The question was at which biaxial strain in the (001) plane RbBr (rock salt) would have a minimum direct gap of 4.17 eV, to within 0.01 eV. Calculations with PBEsol in VASP were used to answer it. For this question, the available settings were -1, 0, +1 and +2 %, and each run used one of these values.

The first setting tried was -1 %, and the result was 4.25 eV. Since the first run had been at the end of the available settings and its value was too high, the remaining candidates all lay on one side. Running +1 % next gave 4.17 eV. This was within the tolerance of the target, so the search ended.